Using GPAW 26.7.0 at the LDA level, we looked for a crystal among 12 crystals that contain antimony whose effective electron mass is 0.331 mₑ, within 0.010 mₑ, one calculation at a time. Relaxation of the structures had been done with PBEsol ahead of these runs. The table gives the minimum direct gap of each candidate, taken from earlier calculations.

| candidate | minimum direct gap (eV) |
|---|---|
| Sr2BiSbO6 (C2/m) | 2.65 |
| Cs2AgSbCl6 (Fm-3m) | 2.21 |
| BaSb2O6 (P-31m) | 3.11 |
| SnSb2O6 (P-31m) | 1.45 |
| Al12BiSb4AsP6 (Cm) | 0.42 |
| GeSb2O6 (P-31m) | 1.88 |
| Al4SbAs2P (Pmm2) | 0.70 |
| B4Sb2AsP (I-42m) | 0.82 |
| Li3SbO4 (Pmn2_1) | 2.70 |
| PbSb2O6 (P-31m) | 2.28 |
| CuSbS2 (Pnma) | 0.85 |
| Al3SbAsP (Cm) | 0.81 |

Earlier results for crystals that contain antimony suggest that the effective electron mass is mostly larger where the minimum direct gap is larger, and the search uses this as a guide.

Starting with Sr2BiSbO6, we obtain 0.445 mₑ. Above the target, hence a smaller minimum direct gap: GeSb2O6, with 1.88 eV, gives 0.480 mₑ. With GeSb2O6 the result drifted away from the target, against expectation from the minimum direct gap. So the minimum direct gap is not all that counts, and we went on. To bring the value down, the next candidate is Al3SbAsP, whose minimum direct gap is smaller at 0.81 eV. The result is 0.329 mₑ. This crystal matches the target of 0.331 mₑ, and the search stops.